Searching films with (010) faces for a target electron affinity

The task is to identify which of 13 films with (010) faces reaches an electron affinity of 4.7 eV within 0.1 eV. Calculations with r2SCAN in VASP treat one candidate at a time. The crystal structures used in these calculations had previously been relaxed with PBE. The table below lists the band gap of every candidate, taken from earlier calculations.

```
candidate,crystal structure,film,band gap (eV)
Pb5TeS4(010),C2/m,4.3 Å,1.9
Si2Ge(010),Imm2,"17.7 Å, H-capped",1.0
TiSiO4(010),Cmmm,9.5 Å,0.9
AlH3(010),Pnnm,3.7 Å,3.9
LaBO3(010),P2_1/m,5.1 Å,4.1
NaNO2(010),Imm2,13.7 Å,2.3
B2AsN(010),C2/m,6.6 Å,0.3
Nb2Se3(010),P2_1/m,3.4 Å,0.2
TaNbO5(010),Cm,7.7 Å,2.8
Al2GaP3(010),Imm2,11.7 Å,1.6
SnPbTeS(010),Cm,8.8 Å,1.2
BiSb(010),P2_1/m,11.2 Å,0.2
Si4GeC3(010),Cm,6.4 Å,0.8
```

Among films with (010) faces, a larger band gap mostly goes with a smaller value of electron affinity, according to earlier results. The search makes use of this.

The first candidate is Pb5TeS4(010), with an electron affinity of 3.1 eV. To raise the value, the next candidate is Nb2Se3(010), with a smaller band gap of 0.2 eV. Its result is 4.7 eV. This is the crystal that was looked for, and the search ends.